Crystals of four elements: search for a prescribed Young's modulus

The aim is to identify which of 15 crystals of four elements has a Young's modulus of 194.45 GPa, within 7.00 GPa. The Young's modulus is calculated for one candidate at a time, using PBE in VASP. The formation energy of each candidate is known from earlier calculations and is listed below.

| candidate | formation energy (eV/atom) |
|---|---|
| AlGaInSb3 (P3m1) | −0.120 |
| Mg4SiSnO8 (F-43m) | −2.486 |
| Ge2SnTeSe2 (P3m1) | −0.235 |
| Na2LiSbI6 (P4/m) | −0.885 |
| GaInCu2O4 (P2/m) | −1.204 |
| Zr2TiSiO8 (I-4m2) | −3.160 |
| Sr2ZrPbO6 (P4/mmm) | −2.437 |
| Be2Cd2Te3Se (R3m) | −0.398 |
| Rb2PtBr3Cl3 (R3m) | −1.192 |
| Na2HgSI (P4/mmm) | −0.833 |
| YScAl2O6 (P-3m1) | −3.245 |
| LuZnAlPd (F-43m) | −0.622 |
| NaLaPI (P4/mmm) | −1.241 |
| MgGa4CdO8 (F-43m) | −1.870 |
| ScInPN (P3m1) | −0.640 |

Earlier results for crystals of four elements show that those with a higher formation energy mostly have a lower Young's modulus. This relation is used to guide the choice of candidates.

1. For Be2Cd2Te3Se, the first crystal considered, the calculation gives 56.52 GPa.
2. Since the result falls short of the target, the next candidate should have a lower formation energy. Sr2ZrPbO6, at −2.437 eV/atom, is selected and yields 182.28 GPa.
3. From the last two results, a linear estimate indicates a formation energy of approximately −2.634 eV/atom. The next candidate is therefore Mg4SiSnO8 (−2.486 eV/atom), with the result 199.29 GPa.

This crystal meets the criterion, and no further candidates need to be examined.